Target: a mean nearest-neighbour distance of 2.1241 Å for PbTiO3 (cubic perovskite), within 0.0030 Å. The pressure is varied in PET-MAD-S 1.6 runs with UPET. Calculations can be done at 0, 4, 8 and 16 GPa and at no other settings.

Starting at 0 GPa gives 2.1300 Å. Because pressure usually brings the atoms closer together, a value that is too high points to 4 GPa as the next setting. It gives 2.1146 Å. The target of 2.1241 Å falls between the results for 0 GPa and 4 GPa, and neither is close enough. The best available is 0 GPa, with 2.1300 Å. Interpolating linearly between the two gives about 1.5 GPa.